Target lattice parameter a of Tl3AsS3 (R3m): scan over pressure

Calculations with PBEsol in VASP 6.6.1 were run for Tl3AsS3 (R3m) to find the pressure giving a lattice parameter a of 9.34 Å, within 0.01 Å. Runs were limited to 0, 0.5, 1 and 1.5 GPa, and the answer was sought among these settings only.

The first run, at 0 GPa, gave 9.45 Å.
The next setting followed from physics: pressure usually shortens the lattice parameters. As the value was too high, we ran 0.5 GPa, which gave 9.39 Å.
From the last two runs, a linear estimate placed the target near 0.92 GPa. We used the closest available setting, 1 GPa, and obtained 9.34 Å.
The value fell within the tolerance around the target of 9.34 Å, which ended the search.